# Finding the share of Ge replaced by Pb that gives GeSe (R-3m) a desired Young's modulus

The question addressed here is at which share of Ge replaced by Pb the Young's modulus of GeSe (R-3m) reaches 38.6 GPa, within 0.4 GPa, and it is answered by rVV10 calculations in the unnamed code. Calculations are available only at 0, 25, 50, 75 and 100 %, so the answer can be given only in terms of these settings.

At 100 %, the initial run produces 34.1 GPa. With the first run at one end of the range producing a value that was too low, only settings lying on one side were left to examine. Of these, 50 % came next, and the result was 38.9 GPa. With this value inside the tolerance, the search is complete, having taken two runs in total.